Which of the crystals of three elements has the wanted bulk modulus

Which of 13 crystals of three elements has a bulk modulus of 43.58 GPa, within 7.00 GPa? The bulk modulus is calculated for one candidate at a time. The calculations use AM05 in SIESTA. Earlier calculations give the volume per atom of each candidate. The table lists them.

| candidate | structure | volume per atom (Å³) |
|---|---|---|
| LiAlSi | half-Heusler | 17.29 |
| Ba3GeO | Pm-3m | 30.65 |
| In2PN | P-4m2 | 20.52 |
| VCoSi | half-Heusler | 12.89 |
| BAsO4 | I-4 | 11.42 |
| Na2Cd3Te4 | P-43m | 33.65 |
| SnClF | P4/nmm | 19.46 |
| K4HI3 | Pm-3m | 42.41 |
| AlInO3 | R3m | 11.10 |
| MgCd2Se3 | P6_3mc | 28.41 |
| BBiO4 | I-4 | 13.66 |
| Cs2CrF6 | Fm-3m | 19.92 |
| K4ICl3 | Pm-3m | 36.29 |

The choice is guided by earlier results. In crystals of three elements, the volume per atom and the bulk modulus mostly move in opposite directions. A larger volume per atom points to a lower bulk modulus.

K4HI3 is calculated first. The result is 11.09 GPa.

Too low. The next candidate needs a smaller volume per atom. That is K4ICl3, at 36.29 Å³. Its result is 13.59 GPa.

The value falls short. So the search moves to a smaller volume per atom. Next is Ba3GeO, with 30.65 Å³. It yields 40.66 GPa.

The search ends here. This crystal is the one sought.